# Target density of ZrS2 (CdI2 type): scan over share of S replaced by Se

At which share of S replaced by Se does the density of ZrS2 (CdI2 type) come to 3.79 g/cm³, within 0.08 g/cm³? Runs with rev-vdW-DF2 in CP2K were made to find out. Runs were possible only at the following settings: 0, 25, 50, 75 and 100 %.

The run at 50 % came first and gave 4.64 g/cm³.

The result exceeded the target, but a single run gave no direction. A second run at 0 % gave 3.84 g/cm³. That met the target of 3.79 g/cm³ within the tolerance, so the search stopped.